We seek the strain along [111] under uniaxial stress at which the band gap of TiNiGe (half-Heusler) reaches 0.637 eV within 0.004 eV, using calculations with LDA in GPAW. Runs exist for 0, +0.8, +1.6 and +2.4 % and for no other setting.

We start at 0 %, which gives 0.696 eV. The first run, at the limit of the available settings, gave too high a value. Only the settings on one side are left, and +1.6 % is tried next: 0.637 eV. The result matches the target of 0.637 eV within tolerance, and no further runs are needed.